The goal is the share of Se replaced by Te at which SnSeS (single layer) has a mean nearest-neighbour distance of 2.6624 Å, to within 0.0040 Å. Each run uses PET-OMAD-S in UPET 0.3.1. Calculations can be done for 0, 25, 50, 75 and 100 % and for no other setting.

At 25 %, the result is 2.6462 Å. The result lies below the target. Which way to move is not yet clear, so a second run follows at 0 %. It gives 2.6256 Å. Assuming a straight line through the last two runs, the target falls at about 45 %. The nearest setting, 50 %, gives 2.6631 Å. That is within the tolerance, so no further run is needed. Total: three runs.